## Searching among crystals that contain oxygen for a set value of minimum direct gap

This search covers 11 crystals that contain oxygen. The target is a minimum direct gap of 2.2 eV, within 0.1 eV. OFR2 calculations in VASP are run for one candidate at a time. Before these calculations, all structures had been relaxed with HSE06. For every candidate, the mean atomic mass is known in advance. It is listed below.

```
candidate   structure  mean atomic mass (u)
Sc3Al3WO12         R3                  31.1
TiO2             Pbcn                  26.6
KTlO             C2/m                  86.5
Bi2SeO2        I4/mmm                 105.8
Bi2SO2           Pnnm                  96.4
SrO2           I4/mmm                  39.9
Sc3In3WO12         R3                  45.0
NbAlO4           C2/m                  30.6
Ca2Ge3O8         C2/m                  32.8
Ta2ZnO6      P4_2/mnm                  58.1
Sc3Ga3WO12         R3                  37.9
```

Earlier results indicate a rule for crystals that contain oxygen. Those with a higher mean atomic mass mostly show a smaller minimum direct gap. The search relies on this rule.

The calculation for NbAlO4 comes first. It yields 4.0 eV. The result exceeds the target. So we choose Bi2SO2, whose mean atomic mass is higher at 96.4 u. Its result is 1.3 eV. The value is below the target. The next candidate needs a lower mean atomic mass. KTlO has 86.5 u and gives 1.7 eV. The result falls short of the target. So we choose Ta2ZnO6, whose mean atomic mass is lower at 58.1 u. Its result is 3.0 eV. The search does not find the wanted crystal. Its mean atomic mass is expected between 58.1 u and 86.5 u, according to the results and the guiding rule. No untried candidate has a mean atomic mass in that interval. The best result so far belongs to KTlO, with 1.7 eV. This conclusion rests on four runs in total.